We want to find the number of layers at which ZrSeS (P-3m1) has a minimum direct gap of 0.65 eV, give or take 0.02 eV. To do so, we run calculations with PBE in FLEUR. The atomic positions and cell shapes come from an earlier relaxation with PBE+D3(BJ), a different method from the one used for the values themselves. The calculations can only be carried out at a fixed set of settings, namely 1, 2, 3 and 4 layers.

The first run, at 2 layers, gives 0.98 eV.

Since the result lies above the target and one run says nothing about the trend, a second run follows at 4 layers. The result is 0.66 eV. This result is within the tolerance, which brings the search to an end.